This search looks for the biaxial strain in the (001) plane at which the mean nearest-neighbour distance of MnAl2FeSn2 (P-4m2) comes to 2.5551 Å, within 0.0010 Å. Each run uses PBEsol in GPAW. Only the values -3.6, -2.4, -1.2 and 0 % can be sampled in the calculations.

We start at −1.2 %. The result is 2.5697 Å. The value is too high at this point. We moved to −3.6 %, since stretching a crystal usually moves its atoms apart. The new value is 2.5550 Å. This value is close enough to the target. The search is complete after two runs.